For Li3Sb (Fm-3m), the electron affinity depends on the thickness of a film with (110) faces. The search seeks an electron affinity of 2.936 eV, within 0.010 eV. The calculations use VASP 6.6.1 with TPSS. The crystal structures had been relaxed with PBE before these calculations. The possible settings are 4.6, 9.3, 13.9 and 18.5 Å. Values between them were not calculated.

The first run, at 13.9 Å, gives 2.749 eV. This lies below the target. To find the direction, a run at 18.5 Å follows. It yields 2.931 eV. This is close enough to the target. The search took two runs in all.